Target: a bulk modulus of 187 GPa, within 8 GPa, among 14 crystals that contain carbon. Each candidate is calculated separately with PET-OMAD-S in UPET. Values of the formation energy from earlier calculations are given for each candidate in the table below.

```
candidate     structure  formation energy (eV/atom)
Si8Ge2SnC            C2                       0.150
NbAlC2           P6_3mc                       0.122
Ta2VC3             Immm                      -0.600
HfTa2C3          I4/mmm                      -0.825
ZrHfCN            I-4m2                      -1.539
Sc2Pb2P2C         P-6m2                      -0.137
Nb4CN2           I4/mmm                      -1.017
LiGaC      half-Heusler                       0.105
Ta2NbW2C5          C2/m                      -0.328
Si7GeC8             R3m                      -0.185
Ti4HgPbC2         P-6m2                      -0.679
Ge3C             Pmn2_1                       0.398
Si4SnC5            P3m1                       0.041
Si3SnC4           P-43m                       0.079
```

Trend for crystals that contain carbon from earlier results: higher formation energy, mostly lower bulk modulus. The search follows this trend.

Run 1: Si7GeC8, bulk modulus 209 GPa. Above target, so the next choice is Si4SnC5, with a higher formation energy of 0.041 eV/atom. It yields 192 GPa. This crystal satisfies the tolerance for the target value 187 GPa, which ends the search after two runs.